# The biaxial strain in the (001) plane required for a set density in CaZnO2 (P-4m2)

We seek the biaxial strain in the (001) plane at which CaZnO2 (P-4m2) has a density of 4.348 g/cm³, to within 0.005 g/cm³. The density is calculated with PBEsol using the unnamed plane-wave code. Consider only -1.5, -0.75, 0, +0.75 and +1.5 %, since runs at any other setting are not possible here.

A first calculation at 0 % gives 4.422 g/cm³.

The result exceeds the target. With only one run the direction is unknown, so we calculate at -0.75 % as well and obtain 4.390 g/cm³.

From the last two runs, a linear estimate gives -1.73 %. The run at the nearest setting, -1.5 %, yields 4.346 g/cm³.

The result is within the tolerance of the target value, so no further run is needed. The search took three runs.

The complete sequence of runs is summarized below.

| strain (%) | density (g/cm³) |
|---|---|
| 0 | 4.422 |
| -0.75 | 4.390 |
| -1.5 | 4.346 |